This search goes through 10 crystals of space group Cm to find a minimum direct gap of 0.603 eV within 0.100 eV. The calculations use r2SCAN in GPAW, one candidate at a time.

Earlier calculations provide the volume per atom for every candidate. The following table collects these values.

| candidate | volume per atom (Å³) |
|---|---|
| KPTeH2O3 | 16.6 |
| ScAl2B5N8 | 7.9 |
| Al5GaAs6 | 22.9 |
| Mg2SiSnO6 | 11.6 |
| ZnCd3Se2S2 | 25.4 |
| Al5AsP4 | 21.0 |
| Ge2BiSbS5 | 24.9 |
| GeSnTe2 | 30.2 |
| Si7Ge5 | 21.2 |
| Si5SnC6 | 11.2 |

Among crystals of space group Cm, a larger volume per atom mostly goes with a smaller minimum direct gap. This is known from earlier results. We use it to choose the next candidate. Candidate 1 is Mg2SiSnO6. Its minimum direct gap is 3.104 eV. Too high a result calls for a larger volume per atom. The candidate ZnCd3Se2S2, at 25.4 Å³, gives 1.408 eV. The value lies above the target. The next choice is GeSnTe2, with a larger volume per atom of 30.2 Å³. It gives 0.573 eV. The result agrees with the target of 0.603 eV within the tolerance. This crystal is the one looked for.